To see at which biaxial strain in the plane normal to [001] AlN (wurtzite) attains a volume per atom of 10.10 Å³, within 0.02 Å³, we run a sequence of calculations with PBEsol in the unnamed code. It is worth stating the constraint explicitly: the only settings available for runs are -3, -2.4, -1.8, -1.2, -0.6 and 0 %.

Starting at −0.6 %, we find 10.37 Å³. The value so far is too high. Since stretching a crystal usually gives it more volume, the next setting should lie on the side this indicates, and so we take −1.8 %, which gives 10.19 Å³.

A linear estimate from the last two runs puts the target at roughly −2.40 %. The nearest setting is −2.4 %, which gives 10.10 Å³. With this the target of 10.10 Å³ is reached within the tolerance, and the search ends after three runs.